Target: a density of states near the Fermi level of 0.40 states/eV per atom, give or take 0.01 states/eV per atom. Candidates: 9 crystals of space group P2/m that contain tellurium. Method: rVV10 in VASP, one crystal per run. The table lists the known mean atomic mass of each candidate.

| candidate | mean atomic mass (u) |
|---|---|
| HfSnTe2Se2 | 118.39 |
| HfPtTe4 | 147.33 |
| TiVTe4 | 101.53 |
| ZrMoTe4 | 116.26 |
| VPtTe4 | 126.07 |
| HfPtTe2Se2 | 131.12 |
| VSnTe4 | 113.34 |
| HfMoTe2Se2 | 114.60 |
| TaSnTe4 | 135.01 |

Among crystals of space group P2/m that contain tellurium, a higher mean atomic mass has mostly gone with a lower density of states near the Fermi level in earlier results, so the search uses that.

We start with TaSnTe4, which gives 0.48 states/eV per atom. Since that is too high, we pick a crystal with a higher mean atomic mass, namely HfPtTe4 at 147.33 u. It gives 0.40 states/eV per atom. This crystal meets the condition, and the search ends here.